Effective electron mass across crystals that contain calcium: progress toward a match

We set out to find which of 8 crystals that contain calcium has an effective electron mass of 0.18 mₑ, within 0.03 mₑ, calculating the effective electron mass with PBEsol in GPAW for one candidate at a time. The table below lists the minimum direct gap of the candidates, taken from calculations carried out earlier.

| candidate | minimum direct gap (eV) |
|---|---|
| Ca2ZnH6 (I4/mmm) | 1.980 |
| CaCd2P2 (P-3m1) | 0.875 |
| Ca2GeO4 (P6_3mc) | 2.902 |
| Ca2ZrSnO6 (P4/mmm) | 3.165 |
| Ca2TiSnO6 (Amm2) | 3.586 |
| Sr2CaGa3Sn3H3 (R3) | 0.575 |
| CaHfS3 (P3m1) | 1.436 |
| Ca2GaAgTe4 (I-42m) | 1.296 |

Among crystals that contain calcium, a larger minimum direct gap has generally gone together with a larger effective electron mass in earlier results, so the search was steered accordingly.

The first candidate was CaCd2P2, whose effective electron mass came out as 0.11 mₑ.

That was lower than wanted, so the search continued with Ca2GaAgTe4, which has a larger minimum direct gap at 1.296 eV. Its result was 0.18 mₑ.

That matches the target of 0.18 mₑ, and the search was complete.